Using the biaxial strain in the (001) plane to reach a target in-plane stress for CaLi4N2 (I4_1/amd)

The task: find the biaxial strain in the (001) plane at which CaLi4N2 (I4_1/amd) has an in-plane stress of -1.68 GPa, give or take 0.40 GPa. Calculations with PBEsol, run in VASP, will answer it. In this tutorial, the only settings we can run are -2.4, -1.2, +1.2 and +2.4 %.

As a first run, we take +2.4 %. This gives 3.19 GPa.

So far the value is too high. Since more stretching needs more tensile stress, the next setting should lie on the side this points to, so we try +1.2 %. It gives 1.68 GPa.

Using a straight line through the two latest results, the estimate is about -1.5 %. The closest setting we can use is -1.2 %, and it yields -1.86 GPa.

Since this lies within the tolerance, no further runs are needed.

Here is a summary of all the runs, arranged in the order in which they were performed.

| strain (%) | in-plane stress (GPa) |
|---|---|
| 2.4 | 3.19 |
| 1.2 | 1.68 |
| -1.2 | -1.86 |